**Finding a crystal with a chosen minimum direct gap among crystals of two elements**

Our task is to find, among 11 crystals of two elements, a crystal whose minimum direct gap is 4.0 eV, within 0.2 eV. We use RPBE in SIESTA and calculate one candidate after another. Here is the mean atomic mass of each candidate, which is already known:

```
candidate	structure	mean atomic mass (u)
ZrO2	I4_1/amd	41
AlN	zinc blende	20
SnC	P6_3mc	65
SiO2	P3_121	20
SnO2	P4_2/nmc	50
Si3N4	P6_3/m	20
SiO2	P6_222	20
Al2O3	R-3c	20
SiC	zinc blende	20
TiO2	P4_2/mnm	27
TiO2	I4_1/amd	27
```

Earlier results tell us something useful about crystals of two elements: when the mean atomic mass is higher, the minimum direct gap is mostly smaller. This guides which candidate we pick. First we calculate TiO2 (I4_1/amd) and get a minimum direct gap of 2.4 eV. Too low. So we look for a lower mean atomic mass and choose AlN, at 20 u. Its result is 4.1 eV. That is the crystal we wanted. The search ends here.